Sought: a crystal among 14 crystals of space group P4/mmm whose maximum zone-centre phonon frequency without LO shift is 663.7 cm⁻¹, within 30.0 cm⁻¹. The maximum zone-centre phonon frequency without LO shift is obtained with PBE in the unnamed plane-wave code, for one candidate at a time.

Known values of the mean atomic mass for the candidates are given in the following table.

| candidate | mean atomic mass (u) |
|---|---|
| KTi2AlO6 | 25.78 |
| TiAlCu2 | 50.49 |
| HfTaC2 | 95.87 |
| NaCa2Nb3O10 | 33.87 |
| La2AlFeO6 | 45.66 |
| Sc2TiAlO6 | 26.08 |
| Sr2HfPbO6 | 65.69 |
| BaSnTeO2 | 83.13 |
| La2MgCdAg4 | 105.75 |
| Lu2Ga8Cu | 88.30 |
| Sr2TiNbO6 | 41.20 |
| Ba3Ti2SnO9 | 51.36 |
| GaAgTeSe | 96.04 |
| Ba2SrHf3O9 | 69.45 |

In the earlier results for crystals of space group P4/mmm, the maximum zone-centre phonon frequency without LO shift was mostly lower for crystals whose mean atomic mass is higher. This trend guided the order in which candidates were examined.

1. First, KTi2AlO6 is calculated, giving a maximum zone-centre phonon frequency without LO shift of 902.2 cm⁻¹.
2. The last value lies above the target. Moving to a higher mean atomic mass, TiAlCu2 (50.49 u) is calculated, and 321.4 cm⁻¹ is obtained.
3. A straight line through the last two results puts the target at a mean atomic mass of about 35.93 u. Of the remaining candidates, NaCa2Nb3O10 comes closest with 33.87 u, and it gives 906.4 cm⁻¹.
4. The straight line through the two latest results indicates a mean atomic mass of about 40.77 u. Among those left, Sr2TiNbO6, at 41.20 u, is nearest. It yields 634.8 cm⁻¹.

The target 663.7 cm⁻¹ is thereby met, so this crystal was taken as the one looked for.